Here the question was which of 14 crystals of space group P4/mmm that contain sulfur reaches a formation energy of -0.421 eV/atom, to within 0.070 eV/atom. The candidates were done one after another with PBEsol in VASP.

From earlier calculations, the mean nearest-neighbour distance of each candidate is already known:

| candidate | mean nearest-neighbour distance (Å) |
|---|---|
| CdPtS2 | 2.58 |
| ZnSnS2 | 2.70 |
| Mg2Cd2SO3 | 2.22 |
| YTi2S4I | 2.45 |
| LaSc2S4I | 2.58 |
| NaCu4S3 | 2.40 |
| SrCaW2S6 | 2.52 |
| Hg2TeS | 2.87 |
| GeSnS2 | 2.78 |
| Ba3Fe2SO5 | 2.28 |
| La2VCoS6 | 2.41 |
| CdSnTeS | 2.85 |
| La2Ti2SO5 | 2.15 |
| Eu4Te2SeS | 3.03 |

For crystals of space group P4/mmm that contain sulfur, earlier results suggest a trend: the mean nearest-neighbour distance and the formation energy tend to rise together, so those with a larger mean nearest-neighbour distance mostly have a higher formation energy. This guides which one to pick.

Starting with Ba3Fe2SO5, the calculated formation energy is -2.008 eV/atom.

This is less than the target, which points toward a larger mean nearest-neighbour distance. GeSnS2, with 2.78 Å, gives -0.319 eV/atom.

A straight line through the last two results puts the target at a mean nearest-neighbour distance of about 2.75 Å. Of the crystals left, ZnSnS2 comes nearest (2.70 Å), and it gives -0.392 eV/atom.

This crystal is the answer, since its result is within the tolerance of the target.